We want the biaxial strain in its plane at which the mean nearest-neighbour distance of Ga4TeSeS2 (single layer) comes to 2.414 Å, give or take 0.002 Å, and we are finding it with LDA in CP2K. The available settings are 0, +1, +2 and +4 %, and nothing in between can be run.

First up is the run at +4 %, which gives 2.439 Å. So far the result is too high. Since stretching a crystal usually moves its atoms apart, we moved to +1 % next, and that gave 2.414 Å. That result falls inside the tolerance, which completes the search.